### Screening crystals that contain selenium for a given effective electron mass

Question: which of 8 crystals that contain selenium reaches an effective electron mass of 0.113 mₑ, within 0.005 mₑ? I compute candidates one by one using PBEsol+D3 in SIESTA 5.4.2. I used structures that had already been relaxed with PBE+D3(BJ). For each candidate, the band gap is already known from earlier calculations:

```
candidate	band gap (eV)
Se5S4 (P1)	0.904
BiSbTeSe2 (R-3m)	0.314
Se8S (P1)	0.501
Ga8TeSe7 (P3m1)	0.536
In2SeS (P-3m1)	0.492
Ga4Se3S (P-6m2)	0.800
Al2Tl2Se3S (P3m1)	0.595
Sn3Se2S4 (P-1)	0.765
```

Earlier results for crystals that contain selenium show that those with a larger band gap mostly have a larger effective electron mass. I use this to guide the choice. My first run is for Ga4Se3S. The effective electron mass is 0.152 mₑ. The result is above the target. Next is Sn3Se2S4, whose band gap is smaller at 0.765 eV. It gives 0.337 mₑ. Sn3Se2S4 moved the result further from the target, so the band gap alone is not a reliable guide. To lower the result, BiSbTeSe2 is tried, with a smaller band gap of 0.314 eV. It gives 0.111 mₑ. This crystal fits the requirement. Search complete.